# Finding a crystal with a set electron affinity among films that contain selenium

The question is which of 16 films that contain selenium has an electron affinity of 4.42 eV, within 0.04 eV. I answer it by calculating the candidates one after another with PBEsol in VASP.

Before choosing, I collected the band gap of each candidate from earlier calculations, as shown in the following table.

```
candidate	crystal structure	film	band gap (eV)
Pb2SeS(100)	P4/nmm	8.5 Å	1.02
Zn2Hg3Te4Se(11-20)	R3m	6.6 Å	1.09
Zn2TeSe(11-20)	P3m1	6.2 Å	2.13
Zn2CdSe2S(11-20)	P3m1	8.1 Å	1.80
Pb4TeSe2S(001)	C2/m	21.3 Å	0.55
ZnCd2Te2Se(11-20)	P3m1	6.6 Å	1.50
Cu2SiSeS2(010)	Imm2	11.0 Å	0.40
GaAgTeSe(010)	Cc	12.9 Å	1.08
Cd4Te2SeS(11-20)	R3m	6.6 Å	1.49
NbSeBr(001)	F-43m	10.3 Å	0.19
MgCd4Te2Se3(11-20)	R3m	6.6 Å	1.62
MgZnSeS(11-20)	R3m	10.0 Å	2.28
Zn2SeS(010)	Pmc2_1	13.4 Å	1.70
LaBiSe2O(100)	P4/nmm	8.2 Å	0.73
Li2Se(111)	antifluorite	17.2 Å	3.02
CdSeO4(100)	Pmn2_1	13.1 Å	2.03
```

Earlier results for films that contain selenium show that those with a larger band gap mostly have a smaller electron affinity, and I used this to guide my choice.

I started with ZnCd2Te2Se(11-20). Its electron affinity comes out as 3.85 eV.

Since the result is too low, I moved to Pb2SeS(100), whose band gap is smaller at 1.02 eV. The result is 3.54 eV.

For Pb2SeS(100) the value moved the wrong way, contrary to what the rule of thumb suggests. So the band gap does not decide everything, and I carry on. Since the result is too low, I moved to NbSeBr(001), whose band gap is smaller at 0.19 eV. The result is 4.41 eV.

With 4.41 eV for NbSeBr(001), the target of 4.42 eV is met. In all I made three runs.